The target for GaN (wurtzite) is a lattice parameter a of 3.1736 Å, within 0.0030 Å. The setting to find is the pressure, and PBEsol+D3(BJ) calculations in GPAW are used for it. Only a fixed set of settings can be run here: 0, 4, 8 and 12 GPa.

The first run, at 12 GPa, gives 3.1573 Å. We are too low at the moment. Since pressure usually shortens the lattice parameters, 8 GPa is the sensible next step. It comes out at 3.1738 Å.

That is within the tolerance, so the search stops here. For exactly 3.1736 Å, interpolation between the runs gives roughly 8.05 GPa.